The pressure at which the density of TiGeO4 (P-4m2) equals 5.299 g/cm³, to within 0.020 g/cm³, is found by calculations in GPAW with PBE. The calculations are restricted to the settings 0, 2, 4 and 8 GPa.

First run: 0 GPa, result 4.985 g/cm³.
The value so far is too low. Since pressure raises the density, the next run uses 2 GPa. It gives 5.080 g/cm³.
Fitting a straight line to the last two runs gives roughly 6.6 GPa. The closest setting is 8 GPa, where the value is 5.299 g/cm³.
The result lies within the tolerance, and the search stops here, after three runs.

The complete sequence of runs is given in the following table.

| pressure (GPa) | density (g/cm³) |
|---|---|
| 0 | 4.985 |
| 2 | 5.080 |
| 8 | 5.299 |